The aim is to identify which of 12 crystals that contain tungsten has an effective electron mass of 1.14 mₑ, within 0.10 mₑ. The effective electron mass is calculated for one candidate at a time, using r2SCAN in GPAW.

Earlier calculations provide the band gap for every candidate, as summarised in the following table.

\begin{tabular}{lr}
\hline
candidate & band gap (eV) \\
\hline
WMoO6 (Cmmm) & 0.520 \\
MgWN2 (P6\_3/mmc) & 1.168 \\
V4WMoO16 (C2) & 1.186 \\
NaInW2O8 (I-4) & 2.646 \\
Ba2MgWO6 (Fm-3m) & 3.332 \\
Zn6WMoN8 (Pm) & 2.480 \\
BeWO4 (F-43m) & 5.276 \\
BaSrCaWO6 (I-4) & 3.505 \\
WPbO4 (P2\_13) & 4.834 \\
MgWPb2O6 (Fm-3m) & 2.800 \\
NaScW2O8 (I-4) & 3.665 \\
WO3 (Cmcm) & 1.717 \\
\hline
\end{tabular}

Previous calculations on crystals that contain tungsten show a tendency for the effective electron mass to be larger when the band gap is larger. This tendency informs the choice of the next candidate.

WO3 is taken as the first candidate. The calculated effective electron mass is 0.38 mₑ. Being below the target, this result points to a crystal with a larger band gap. MgWPb2O6, whose band gap is 2.800 eV, gives 1.01 mₑ. Fitting a straight line to the last two points gives a band gap of roughly 3.023 eV for the target. Among the candidates left, Ba2MgWO6, with 3.332 eV, is closest. Its result is 1.15 mₑ. The value agrees with the target of 1.14 mₑ within the tolerance, so this crystal is the one being looked for.